Among 10 crystals of space group Pmm2 that contain phosphorus, we look for one with a minimum direct gap of 1.57 eV, within 0.06 eV, calculating the minimum direct gap with HSE06@PBE in GPAW for one candidate at a time. Before the calculations reported here, each structure was relaxed with PBE. Below, the candidates are listed together with their known mean atomic mass.

| candidate | mean atomic mass (u) |
|---|---|
| BaPbPI | 125.6 |
| AlGaIn2AsP3 | 61.8 |
| SrPbPI | 113.2 |
| Al3In3AsP5 | 54.6 |
| AlIn3As2P2 | 72.9 |
| GaInAsP | 72.6 |
| AlInAsP | 61.9 |
| AlGa3P4 | 45.0 |
| In6AsP5 | 76.6 |
| Al3Ga3AsP5 | 43.3 |

In earlier results for crystals of space group Pmm2 that contain phosphorus, candidates with a higher mean atomic mass mostly had a smaller minimum direct gap, so we let the mean atomic mass steer the search.

First in line is Al3In3AsP5. Its minimum direct gap is 1.92 eV. To bring the result down, we pick a crystal with a higher mean atomic mass, namely GaInAsP (72.6 u), and obtain 0.73 eV. Drawing a straight line through the last two points, we expect the target at a mean atomic mass of roughly 59.9 u. AlGaIn2AsP3, at 61.8 u, is the nearest of those remaining and gives 1.54 eV. This is within the tolerance of the target value, so this crystal is the one we were looking for, found after three runs.